Search among crystals that contain nitrogen for a given band gap

Task: find which of 10 crystals that contain nitrogen has a band gap of 1.9 eV, within 0.1 eV. The band gap is calculated for one candidate at a time with PBEsol in FLEUR. Crystal structures come from a prior relaxation with PBE.

The mean atomic mass of each candidate is already known:

| candidate | structure | mean atomic mass (u) |
|---|---|---|
| Y3Sc2InN6 | Cm | 46.3 |
| In2AsN | Pmn2_1 | 79.6 |
| TiNbN2 | P4/mmm | 42.2 |
| Zr2CN | R-3m | 52.1 |
| Sc2GaN3 | I4/mmm | 33.6 |
| Si2GeN4 | Imma | 26.4 |
| YSc2In2N5 | R-3m | 47.8 |
| ZrW2N3 | C2/m | 83.5 |
| YScGa4N6 | Cm | 41.4 |
| Si3N4 | P6_3/m | 20.0 |

Earlier results for crystals that contain nitrogen indicate that those with a higher mean atomic mass mostly have a smaller band gap, and the search uses this. Starting with Si3N4, the result is 4.1 eV. Since the value is too high, the next candidate is Zr2CN, whose mean atomic mass is higher (52.1 u). Result: 0.0 eV. A straight line through the last two results puts the target at a mean atomic mass of about 37.2 u. Of the remaining candidates, Sc2GaN3 comes nearest (33.6 u) and gives 0.4 eV. To raise the result, Si2GeN4 is tried, with a lower mean atomic mass of 26.4 u. It gives 1.7 eV. The search ended without a match. Based on the results so far and the search rule, the wanted crystal should have a mean atomic mass between 20.0 u and 26.4 u, but no untried candidate falls in that range. The closest result was that of Si2GeN4, at 1.7 eV.